A target ionisation energy among films with (110) faces

Which of 11 films with (110) faces has an ionisation energy of 5.7 eV, within 0.1 eV? We calculated the ionisation energy one candidate at a time with PBE in CP2K. The geometries used here come from earlier relaxations with r2SCAN.

The table below lists the band gap of each candidate, as known from earlier calculations.

```
candidate      crystal structure                    film  band gap (eV)
Li2VO2F(110)                C2/m                   7.9 Å          0.501
GaCuS2(110)                I-42d                   5.6 Å          1.052
Rb2Se(110)          antifluorite                  17.2 Å          1.546
MgSe(110)            zinc blende                   4.2 Å          3.120
Al7As5P2(110)                  –  14 Å, P at the surface          0.865
Si3Ge(110)                  Cmcm         6.3 Å, H-capped          1.520
Ba2YTaO6(110)              Fm-3m                   8.9 Å          2.206
InAgSe2(110)               I-42d                   6.4 Å          1.450
LiMgAs(110)         half-Heusler                   4.4 Å          1.667
Ge(110)                  diamond        14.3 Å, H-capped          0.534
InAgS2(110)                I-42d                   4.2 Å          2.085
```

For films with (110) faces, earlier results show a higher ionisation energy mostly where the band gap is larger, so this trend guides the search.

For Al7As5P2(110), the first candidate, the ionisation energy is 5.4 eV. As this falls short of the target, we moved to GaCuS2(110), a crystal with a larger band gap (1.052 eV), which gives 5.5 eV. A linear estimate from the last two results points to a band gap of about 1.426 eV. Among those left, InAgSe2(110) (1.450 eV) is closest, with a result of 5.7 eV. This lies within the tolerance around the target of 5.7 eV, so this crystal is the one sought, found after three runs.